**Search among crystals that contain arsenic for a target maximum zone-centre phonon frequency without LO shift**

Which of 11 crystals that contain arsenic has a maximum zone-centre phonon frequency without LO shift of 317 cm⁻¹, within 8 cm⁻¹? To answer this, I calculated the maximum zone-centre phonon frequency without LO shift of one candidate after another with SevenNet-l3i5 in SevenNet. I used the already known mean atomic masses of the candidates, collected in the following table.

```
candidate    structure  mean atomic mass (u)
GaBSbAs            R3m                 69.30
Al4AsP3           Amm2                 34.47
Hg3AsP           P-6m2                141.53
Al7SbAs2P4          Cm                 41.74
Al3GaSb2As2       Pmm2                 68.00
Ga4InAs5          Imm2                 76.83
In4As3P             Cm                 89.38
SrAu2As2        P4/nmm                126.28
Li2AuAsSe4       P-42m                 75.21
CuAgAs2S2       Pmn2_1                 64.23
NaAs            P4/mmm                 48.96
```

Earlier results for crystals that contain arsenic show that those with a higher mean atomic mass mostly have a lower maximum zone-centre phonon frequency without LO shift. I used this to guide the choice of the next candidate.

For the first candidate, Ga4InAs5, the calculation gives 233 cm⁻¹. The value is below the target. Moving to a lower mean atomic mass, I calculated Al7SbAs2P4, whose mean atomic mass is 41.74 u, and found 408 cm⁻¹. Drawing a straight line through the two most recent results gives a mean atomic mass of roughly 59.99 u. I therefore calculated CuAgAs2S2 (64.23 u), the nearest candidate left, and obtained 353 cm⁻¹. From a linear estimate based on the last two results, the target corresponds to a mean atomic mass near 78.95 u. The closest remaining candidate is Li2AuAsSe4, with 75.21 u. Its result is 316 cm⁻¹. With this result, the crystal meets the target value 317 cm⁻¹, and no further candidates were needed.